Finding the pressure that gives Mg2Si (antifluorite) a chosen band gap

This section looks for the pressure at which Mg2Si (antifluorite) has a band gap of 0.42 eV. A deviation of 0.01 eV is allowed. The calculations use r2SCAN in VASP 6.6.1. Results can be computed for 0, 1.5, 3, 4.5 and 6 GPa, but not for any other setting.

At 0 GPa, the first run gives 0.44 eV. A value above the target at the end of the range leaves only one direction open. The run with 3 GPa comes next and gives 0.39 eV.

The last two runs define a straight line. This line reaches the target at roughly 1.2 GPa. The run at the nearest setting, 1.5 GPa, gives 0.42 eV. The target of 0.42 eV is met within the tolerance. The search took three runs.